## Picking a candidate from crystals of space group P2_1/c by minimum direct gap

Among 8 crystals of space group P2_1/c, we want one whose minimum direct gap is 0.530 eV, within 0.090 eV. The minimum direct gap is calculated for each candidate in turn, with PW91 in VASP. The crystal structures had been relaxed beforehand with PBEsol. For reference, the known values of mean atomic mass are:

```
candidate	mean atomic mass (u)
ScAl2InO6	31
LuScAl2O6	37
GeSnO4	43
LaScAl2O6	33
SiGeO4	27
ScAl2BiO6	40
ZrSe2	83
YScAl2O6	28
```

Earlier results for crystals of space group P2_1/c show that a higher mean atomic mass mostly goes with a smaller minimum direct gap. We use that to guide the choice.

The first candidate is YScAl2O6, and its minimum direct gap comes out at 3.375 eV. That is too high, so we move to a crystal with a higher mean atomic mass: ZrSe2, at 83 u. It gives 0.562 eV. The search is done, since this crystal is the match. Total: two runs.